**Screening films with (001) faces for a target ionisation energy**

The target is an ionisation energy of 5.788 eV, within 0.100 eV, among 14 films with (001) faces. The ionisation energy is obtained for one candidate at a time from LDA calculations in SIESTA. Earlier calculations provide the mean nearest-neighbour distance for each candidate, as given in the following table.

| candidate | crystal structure | film | mean nearest-neighbour distance (Å) |
|---|---|---|---|
| Ba2Ca3Cl10(001) | – | 10 Å, Ba at the surface | 2.7088 |
| Hf3Si2O10(001) | – | 8 Å, Si at the surface | 1.8194 |
| Na2AgCl3(001) | – | 8 Å, Na at the surface | 2.6775 |
| Na3Ag2Cl5(001) | – | 14 Å, Ag at the surface | 2.6645 |
| SrF2(001) | Pnma | 7.4 Å | 2.3607 |
| Na2Li3F5(001) | – | 10 Å, Na at the surface | 1.9687 |
| Li2TiF6(001) | P4_2/mnm | 4.5 Å | 1.8629 |
| MgO(001) | rock salt | 8.5 Å | 2.0849 |
| SiO2(001) | rutile | 8.1 Å | 1.6897 |
| NaCl(001) | rock salt | 5.6 Å | 2.7133 |
| Sr2Ca3Cl10(001) | – | 10 Å, Sr at the surface | 2.6929 |
| Mg2ZnCdO4(001) | – | 12 Å, Cd at the surface | 2.0912 |
| Zn3Cd2F10(001) | – | 8 Å, Cd at the surface | 2.0055 |
| Zn3Hg2F10(001) | – | 8 Å, Hg at the surface | 1.9983 |

For films with (001) faces, earlier results indicate that the ionisation energy is mostly lower where the mean nearest-neighbour distance is larger. The choice of the next candidate follows this.

The first crystal calculated is Na2AgCl3(001), with the result 4.513 eV.

This is too low, so a crystal with a smaller mean nearest-neighbour distance is taken next: SrF2(001), whose mean nearest-neighbour distance is 2.3607 Å. It gives 7.348 eV.

This is too high, so a crystal with a larger mean nearest-neighbour distance is taken next: Na3Ag2Cl5(001), whose mean nearest-neighbour distance is 2.6645 Å. It gives 5.989 eV.

After three runs, no crystal satisfying the criterion has been found. The results obtained and the rule that directed the search indicate a mean nearest-neighbour distance in the range from 2.6645 Å to 2.6775 Å for the wanted crystal. No candidate that has not yet been tried lies in this range. The nearest value recorded is 5.989 eV, for Na3Ag2Cl5(001).